The aim of this search is to find which of 9 crystals that contain aluminium has a density of 12.8 g/cm³, within 0.3 g/cm³. The density is calculated for one candidate at a time with PBEsol in the unnamed plane-wave code.

For all candidates the mean atomic mass is available in advance. The values are as follows.

<table>
<tr><th>candidate</th><th>mean atomic mass (u)</th></tr>
<tr><td>TiAl3 (Cu3Au type)</td><td>32.20</td></tr>
<tr><td>AlN (zinc blende)</td><td>20.49</td></tr>
<tr><td>AlCo (CsCl type)</td><td>42.96</td></tr>
<tr><td>Al4W (Cm)</td><td>58.35</td></tr>
<tr><td>AlPt (CsCl type)</td><td>111.03</td></tr>
<tr><td>Al3Pt2 (P-3m1)</td><td>94.22</td></tr>
<tr><td>TiAl (CsCl type)</td><td>37.42</td></tr>
<tr><td>LuAlO3 (P6_3/mmc)</td><td>49.99</td></tr>
<tr><td>AlCu (rock salt)</td><td>45.26</td></tr>
</table>

Among crystals that contain aluminium, earlier results indicate that a higher mean atomic mass mostly goes with a higher density. The selection of candidates is guided accordingly.

1. The first candidate is AlCo, whose density comes out as 6.3 g/cm³.
2. Since the value falls short of the target, the next candidate was chosen with a higher mean atomic mass. This is AlPt, at 111.03 u, and the result was 12.9 g/cm³.

This identifies the crystal sought, and no further candidates need to be examined.